# The biaxial strain in the (001) plane at which Ti5NiPd2Si8 (Pm) reaches a given density

To find the biaxial strain in the (001) plane at which Ti5NiPd2Si8 (Pm) has a density of 5.142 g/cm³ (within 0.010 g/cm³), calculations were run with PET-OMat-S using UPET. The data set contains runs for -2, -1, 0, +1 and +2 %, and for no other settings.

The search starts at +2 %, where the result is 5.113 g/cm³. The current value is too low, and stretching a crystal usually lowers its density. The search therefore moves to 0 %, which gives 5.240 g/cm³. Since the results at 0 % and +2 % lie on either side of the target, a run is made at +1 % in between. The result is 5.177 g/cm³. No setting meets the tolerance. The target of 5.142 g/cm³ lies between the results for +1 % and +2 %, which are neighbouring settings, but neither result is close enough. The closest is +2 %, with 5.113 g/cm³. A straight line between the two results reaches 5.142 g/cm³ at about +1.5 %.